One at a time, 8 sheets that contain tellurium are calculated with PBEsol+D3(BJ) in SIESTA until one has an ionisation energy of 5.018 eV, within 0.030 eV. The structures were relaxed beforehand with PBE+D3(BJ). Earlier calculations supply the following values of band gap:

| candidate | form | band gap (eV) |
|---|---|---|
| Bi2Te2S | 3 layers | 0.43 |
| Sb2Te2Se | 3 layers | 0.26 |
| BiSbTeSe2 | single layer | 0.93 |
| BiSb3Te4Se2 | 2 layers | 0.42 |
| BiSb5Te9 | single layer | 0.79 |
| BiSbTe3 | single layer | 0.85 |
| BiSbTe2Se | 3 layers | 0.39 |
| In8Te2Se5S | single layer | 1.57 |

In earlier results for sheets that contain tellurium, band gap and ionisation energy mostly rise together, a larger band gap coming with a higher ionisation energy. The next candidate is chosen accordingly.

The first result, for In8Te2Se5S, is 5.872 eV. This is more than the target, which points toward a smaller band gap. BiSb5Te9, with 0.79 eV, gives 5.035 eV. This is the crystal that was looked for, and the search ends.